**Finding the pressure at which Fe6TeSe5 (R32) reaches a target density**

We search for the pressure at which the density of Fe6TeSe5 (R32) equals 6.9 g/cm³ within 0.1 g/cm³, using PBE in VASP 6.6.1. Runs can only be done at 0, 2, 4 and 8 GPa. Nothing in between is available.

The search begins at 0 GPa, with a result of 6.7 g/cm³. We know that pressure raises the density. With the value so far too low, the next setting to try is 2 GPa. It gives 7.0 g/cm³. This lies within the tolerance, and the search ends. Between the runs, interpolation gives about 1.33 GPa as the point of exactly 6.9 g/cm³.